At which share of In replaced by Al does the mean nearest-neighbour distance of In2O3 (Pbcn) come to 1.9130 Å, within 0.0080 Å? This is answered with SevenNet-0 in SevenNet. Values can be obtained at 0, 37.5, 62.5, 75 and 100 %, but not in between.

The first setting is 0 %. It gives 2.1712 Å.
Too high a result at the end of the range leaves only one direction open. The first run gave such a result. The next run therefore uses 37.5 %. It yields 1.9791 Å.
A straight line through the last two runs reaches the target at about 50 %. The nearest setting available is 62.5 %. It gives 1.9330 Å.
A linear estimate from the last two runs puts the target near 73 %. The closest available setting is 75 %, which gives 1.9137 Å.
This lies close enough to the target of 1.9130 Å. The search stops after four runs.